**Which of the crystals of three elements has the wanted effective hole mass**

Among 11 crystals of three elements, we look for one with an effective hole mass of 0.621 mₑ, within 0.020 mₑ. The effective hole mass is calculated for one candidate at a time with LDA in GPAW 26.7.0. The crystal structures used here had been relaxed beforehand with a different method, r2SCAN.

Previous calculations have established the minimum direct gap of every candidate. These values are collected in the following table.

| candidate | structure | minimum direct gap (eV) |
|---|---|---|
| Al5InP6 | Cm | 1.5 |
| YGaO3 | R3c | 3.9 |
| GaB5As6 | Pmm2 | 0.4 |
| Ga4As3P | Amm2 | 0.6 |
| CdSiAs2 | I-42d | 0.4 |
| CdZnS2 | P-4m2 | 1.2 |
| Zn2CdTe3 | Cmc2_1 | 0.8 |
| Al3Sb2As | I-4m2 | 0.9 |
| Al3SbAs2 | I-4m2 | 1.0 |
| CsPbF3 | R3c | 3.4 |
| Ga2CdSe4 | I-4 | 1.3 |

The choice of candidates is guided by what earlier results show for crystals of three elements: a larger minimum direct gap usually comes with a larger effective hole mass.

The first candidate is Al3Sb2As, whose effective hole mass comes out at 0.170 mₑ.

Too low, so we move to a larger minimum direct gap. The choice is Al5InP6, whose minimum direct gap is 1.5 eV, and its result is 0.317 mₑ.

The last result lies below the target, which calls for a larger minimum direct gap. The candidate CsPbF3, at 3.4 eV, yields 0.632 mₑ.

This is close enough to the target of 0.621 mₑ, so this crystal is the one the search was looking for, found after three runs.